Screening crystals of space group I-42d for a given band gap

The question was which of these 9 crystals of space group I-42d reaches a band gap of 2.869 eV, give or take 0.100 eV. I worked through them one by one with LDA in VASP.

The table below lists the volume per atom of each candidate, which I took from earlier calculations.

| candidate | volume per atom (Å³) |
|---|---|
| ZrSi2N4 | 10.25 |
| BeCN2 | 5.97 |
| ZnSiP2 | 18.38 |
| HfSi2N4 | 10.10 |
| AuBS2 | 15.31 |
| ZnSnP2 | 21.79 |
| CaSiN2 | 11.61 |
| ZnGeP2 | 19.27 |
| CaGeH2O4 | 9.86 |

For crystals of space group I-42d, previous results suggest that a larger volume per atom tends to mean a smaller band gap, and I picked candidates accordingly.

1. First up was ZnSnP2, at 0.829 eV.
2. As the last result was too low, the search moved to a smaller volume per atom and took AuBS2 (15.31 Å³), giving 1.554 eV.
3. That was too low. I tried ZrSi2N4 next, with a volume per atom of 10.25 Å³, which is smaller, and found 2.909 eV.

That makes this the crystal I was after, matching 2.869 eV closely enough.